## Selecting from single layers a crystal with a chosen effective hole mass

Here the search runs over 11 single layers. The aim is an effective hole mass of 0.848 mₑ, within 0.200 mₑ, and each candidate is calculated separately with LAK in VASP. Previous calculations provide the minimum direct gap for all candidates. They are shown in the table that follows.

```
candidate,minimum direct gap (eV)
MoO3,3.513
ScGe2SbS5,1.152
SrBiSe2F,1.185
W3MoO8,2.082
GeS2,2.336
W3MoS8,1.848
W3MoSe8,1.574
MgSn3O4,2.754
SrBiO2F,1.913
W3MoTe8,1.103
AlGaO3,2.908
```

Earlier results for single layers show that those with a larger minimum direct gap mostly have a larger effective hole mass. This guides the choice of the next candidate. The search starts with SrBiSe2F. Its effective hole mass is 0.127 mₑ. The value falls short, so we pick W3MoSe8, whose minimum direct gap is larger at 1.574 eV. It yields 0.459 mₑ. By a linear estimate the target should lie at a minimum direct gap of about 2.030 eV. No remaining candidate is closer than W3MoO8, at 2.082 eV, and its result is 0.793 mₑ. The result meets the target of 0.848 mₑ within the tolerance, and this crystal is the one sought.